The question was at which pressure the lattice parameter a of Li2S (antifluorite) comes to 5.47 Å, within 0.02 Å. I answered it by calculations with CHGNet 0.3.0 in the chgnet package. The calculations can only be carried out at 0, 3, 6 and 12 GPa, so the answer is limited to these settings.

At 0 GPa, the first calculation gave 5.70 Å.

It is known that pressure usually shortens the lattice parameters. As the value was too high, the next run used 6 GPa, and the result was 5.46 Å. With this result the target is met within the tolerance, after two runs.